Using optB88-vdW in CP2K 2026.2, we calculate the longitudinal speed of sound of 12 crystals that contain arsenic one by one until a value of 3.023 km/s, within 0.100 km/s, turns up.

Here are the candidates with their known mean atomic masses:

```
candidate,mean atomic mass (u)
Al4As3P (P-43m),45
TaAs (I4_1md),128
Ag2AsPN4 (I-4),47
TaAs (WC type),128
CdGeAs2 (I-42d),84
GaAlAs2 (P-4m2),62
LaSc3As4 (Pm-3m),72
AlIn2Sb2As (I-4m2),96
GaAs (zinc blende),72
CdPbAs2 (I-42d),117
AuSnAs (C2),130
Al3BAs2P2 (P3m1),38
```

Earlier results for crystals that contain arsenic show that those with a higher mean atomic mass mostly have a lower longitudinal speed of sound. We use this to guide the choice.

For Al3BAs2P2, the first crystal calculated, the longitudinal speed of sound is 6.855 km/s.

The last value is too high. A higher mean atomic mass points to TaAs (I4_1md), at 128 u, which gives 4.916 km/s.

The value is above the target. A higher mean atomic mass is therefore sought, and AuSnAs (130 u) is calculated next, giving 3.088 km/s.

The value is within the tolerance, so the search ends with this crystal after three runs.